### Share of Ni replaced by Pd required for a target lattice parameter a in Ni3Sb4 (C2/m)

The question is which share of Ni replaced by Pd brings the lattice parameter a of Ni3Sb4 (C2/m) to 12.7277 Å, with a tolerance of 0.0200 Å. It is answered with PBEsol calculations in VASP. Only the following settings can be computed: 0, 33.3, 66.7 and 100 %.

Starting at 0 %, the result is 12.1989 Å. Starting from an extreme setting gave a value that is too low. That leaves settings on one side only, and the next run, with 66.7 %, gives 12.6748 Å. The previous step did not go far enough, so 100 % is tried next, with the result 12.7371 Å. The value falls inside the tolerance, which ends the search. From interpolation between the calculated points, 12.7277 Å corresponds to roughly 95.0 %.